At which shear strain between [110] and [001] does the minimum direct gap of GaAs (zinc blende) come to 0.37 eV, within 0.01 eV? I used PBEsol calculations in GPAW to find out. I can only run the calculation at the following settings: 0, +0.75, +1.5 and +2.25 %.

At +2.25 %, the first run gives 0.29 eV. The first run was at an extreme setting and gave a value that was too low. Only settings on one side of it remain, so I continued with +1.5 %, which gives 0.32 eV. A straight line through the last two runs reaches the target at about +0.25 %. The nearest setting available is 0 %, which gives 0.38 eV. The result meets the target of 0.37 eV within the tolerance, so the search ends after three runs.